Finding the biaxial strain in the (0001) plane that gives Ni (hcp) a target volume per atom

This work finds, by revPBE calculations with SIESTA, the biaxial strain in the (0001) plane for which the volume per atom of Ni (hcp) equals 11.4 Å³ to within 0.1 Å³. Within this study, simulations are restricted to -1.5, 0, +1.5 and +3 %.

At 0 %, the initial calculation yields 11.0 Å³. Because stretching a crystal usually gives it more volume, a result that is too low points to +1.5 % as the next setting. This run gives 11.2 Å³.

Following a straight line through the latest pair of runs points to roughly +3.0 %. The calculation at +3 % returns 11.4 Å³. Agreement with the target of 11.4 Å³ is within the tolerance, which concludes the search after three runs.